At which biaxial strain in the (100) plane does Ga2O3 (C2/m) reach a mean nearest-neighbour distance of 1.8972 Å, within 0.0004 Å? We answer this with PET-OMat-S calculations in UPET. We can run at 0, +1, +2 and +3 % only.

A first run at 0 % returns 1.8894 Å. Next comes +1 %, chosen because stretching a crystal usually moves its atoms apart and the value so far is too low. This run gives 1.8928 Å. Next, a linear estimate: about +2.3 %. The nearest available setting is +2 %, and it gives 1.8950 Å. A straight line through the last two runs reaches the target at about +3.0 %. The nearest available setting is +3 %, which gives 1.8974 Å. Target reached: +3 % gives 1.8974 Å, using four runs in total.